We search among 13 crystals that contain zirconium for a crystal with a formation energy of -2.5384 eV/atom, within 0.0800 eV/atom. We calculate the formation energy for one candidate at a time with PBE in VASP 6.6.1. The table below gives the mean nearest-neighbour distance of every candidate from earlier calculations.

| candidate | mean nearest-neighbour distance (Å) |
|---|---|
| Zr3NbC4 (R-3m) | 2.3116 |
| ZrHfTiN3 (P3m1) | 2.2120 |
| ZrHfMo2O8 (C222) | 2.0366 |
| ZrTi3Si4 (Pm) | 2.5176 |
| ZrTiN (Cmmm) | 2.1585 |
| ZrHf3Nb2N6 (P3m1) | 2.2349 |
| Zr3CoNi2Si3 (P3m1) | 2.4756 |
| ScZr2TaO8 (I-4) | 2.0183 |
| ZrHfCN (P-6m2) | 2.2878 |
| ZrAl2PbO6 (P4/mmm) | 2.0043 |
| Sc2ZrRu3P3 (Amm2) | 2.5372 |
| Zr2ZnPt (P4mm) | 2.8279 |
| Zr2HfTiSe8 (C222) | 2.6095 |

Among crystals that contain zirconium, earlier results indicate that the mean nearest-neighbour distance and the formation energy mostly rise together, with a larger mean nearest-neighbour distance pointing to a higher formation energy. This guides the search.

The search begins with ZrHfCN, which yields -1.2337 eV/atom.

The value exceeds the target. We therefore choose ZrAl2PbO6, whose mean nearest-neighbour distance is smaller at 2.0043 Å, and obtain -2.5174 eV/atom.

This crystal is therefore the one we look for, and the search ends.